To find the biaxial strain in the (110) plane at which KMgP (P4/nmm) attains a maximum zone-centre phonon frequency without LO shift of 349.59 cm⁻¹, within 0.70 cm⁻¹, we performed a series of PBEsol calculations with the unnamed code. Since runs are possible only at -4.5, -3, -1.5 and 0 %, the answer is restricted to these values.

An initial calculation at 0 % yields 340.68 cm⁻¹. With the first run at the edge of the range giving too low a value, the search could continue in one direction only, and the run at -1.5 % then gave 345.19 cm⁻¹.

The straight line defined by the last two results crosses the target at approximately -3.0 %, so the next run was made at -3 %, the nearest available setting. It yields 349.78 cm⁻¹. This is close enough to the target of 349.59 cm⁻¹ to fall within the tolerance, which ended the search.